Among 11 crystals of space group Pmm2 that contain tin, a crystal with a density of 9.874 g/cm³, within 0.300 g/cm³, was sought by calculating the density of one candidate after another with LDA in SIESTA. For all candidates, the mean atomic mass is known beforehand, as shown below.

```
candidate    mean atomic mass (u)
Mg3ZnPt3Sn                 105.28
Ni3CuAg2Sn2                 86.60
TaSn2BiO6                   72.33
Li3ZnPt3Sn                  98.77
InCo3Au3Sn                 125.15
WMoSn2S8                    64.47
BaZr2SnO6                   53.45
TiTaSn2O6                   56.22
CuAg2Sn                     99.50
BaHf2SnO6                   70.90
InNi3Au3Sn                 125.06
```

Earlier results for crystals of space group Pmm2 that contain tin show that those with a higher mean atomic mass mostly have a higher density, and this trend guided the choice.

1. The initial candidate, Li3ZnPt3Sn, has a calculated density of 11.407 g/cm³.
2. Since the value exceeds the target, the next candidate is Ni3CuAg2Sn2, whose mean atomic mass is lower at 86.60 u. Its result is 10.126 g/cm³.

Its result meets the target of 9.874 g/cm³ within the tolerance, which identifies it as the crystal sought.